We determine the biaxial strain in the (100) plane for which the in-plane stress of NiSi (Pmmn) equals -3.776 GPa within 0.400 GPa, and we do so by running PBEsol calculations in the unnamed plane-wave code. The calculations are possible at -2.4, -1.2, +1.2 and +2.4 % and at no other setting.

The search starts at +2.4 %, where the result is 4.439 GPa. The current value is too high, and more stretching needs more tensile stress. The next setting is therefore -1.2 %. It returns -2.292 GPa. The last two runs suggest, by a straight line, that the target lies at about -2.0 %. We therefore run at -2.4 %, the closest available choice, and get -3.621 GPa. This meets the target of -3.776 GPa within the tolerance, and the search finishes after three runs.

To keep track of the steps, the table below sets out every run in the order in which it happens.

```
strain (%),in-plane stress (GPa)
2.4,4.439
-1.2,-2.292
-2.4,-3.621
```